# Finding the strain along [111] under uniaxial stress that gives K2S (antifluorite) the wanted volume per atom

So here's the problem: for K2S (antifluorite), what strain along [111] under uniaxial stress gives a volume per atom of 33.134 Å³, to within 0.020 Å³? We'll work it out with PBEsol calculations in VASP. We can only run the calculation at a fixed set of settings, namely 0, +1, +2 and +3 %.

Our first setting is +2 %, and it gives 33.262 Å³. The value so far is too high. We know that stretching a crystal usually gives it more volume, so the next setting should lie on the side that corrects this. That points to 0 %, which gives 33.003 Å³. A linear estimate from the last two points puts the target near +1.0 %. So we go to +1 %, the closest available setting, and get 33.131 Å³. This result is within the tolerance, which ends the search.